### On the biaxial strain in the (010) plane required for a given mean nearest-neighbour distance of Zr3TiN2 (Pm)

The question is at which biaxial strain in the (010) plane the mean nearest-neighbour distance of Zr3TiN2 (Pm) reaches 2.1484 Å, within 0.0030 Å. I approached it with PET-MAD-S 1.6 calculations in UPET 0.3.1. Please keep in mind that only -2.4, -1.2, 0, +1.2 and +2.4 % can be computed. Intermediate settings are not accessible.

At +2.4 %, the calculation gives 2.2078 Å. Because stretching a crystal usually moves its atoms apart, and the current value is too high, the appropriate next step is +1.2 %. The run there gives 2.2050 Å. Going further in the same direction, at -1.2 %, the result was 2.1726 Å. Linearly, the target would be reached at about -3.0 %. The nearest setting available is -2.4 %, and it yields 2.1463 Å. The result is within the tolerance, which ends the search after four runs.